**Matching a required band gap among crystals of four elements**

Goal: a band gap of 2.257 eV, within 0.200 eV, among 13 crystals of four elements. Candidates are run singly with DD-r2SCANH in VASP. Before the calculations, each structure was relaxed with PBEsol.

Mean atomic mass is already known for each candidate:

\begin{tabular}{lr}
\hline
candidate & mean atomic mass (u) \\
\hline
Li4Mg4BiAs3 (P-43m) & 47 \\
LaLuAl2O6 (P-3m1) & 46 \\
MgZnGeO4 (Imma) & 32 \\
KNa3H4S4 (P1) & 20 \\
CsMg4As2P (P4/mmm) & 51 \\
Li4Mg4Bi3As (P-43m) & 69 \\
K3NaH4S4 (P1) & 23 \\
RbMg4As2P (P4/mmm) & 45 \\
CaGaInTe4 (I-4) & 105 \\
NaAl2AgTe4 (I-4) & 87 \\
ZrHfMo4O16 (C2/m) & 41 \\
Li2Mg2BiAs (P-4m2) & 58 \\
LaAl2BiO6 (P-3m1) & 50 \\
\hline
\end{tabular}

Earlier results for crystals of four elements mostly pair a higher mean atomic mass with a smaller band gap. The next candidate is chosen on that basis.

Candidate one, CaGaInTe4, yields 1.381 eV.

Li4Mg4Bi3As follows, chosen for its lower mean atomic mass of 69 u. Result: 1.375 eV.

Li4Mg4Bi3As shifted the value the wrong way. Mean atomic mass does not account for everything here. Li2Mg2BiAs follows, chosen for its lower mean atomic mass of 58 u. Result: 1.346 eV.

The result for Li2Mg2BiAs moved away from the target, against the rule of thumb. Mean atomic mass is not the only factor. To raise the value, LaLuAl2O6 (mean atomic mass 46 u, so lower) is tried: 6.134 eV.

A straight-line estimate gives a mean atomic mass of about 56 u. Of the remaining candidates, CsMg4As2P at 51 u is nearest. Result: 2.184 eV.

The target is met within the tolerance, and this crystal ends the search.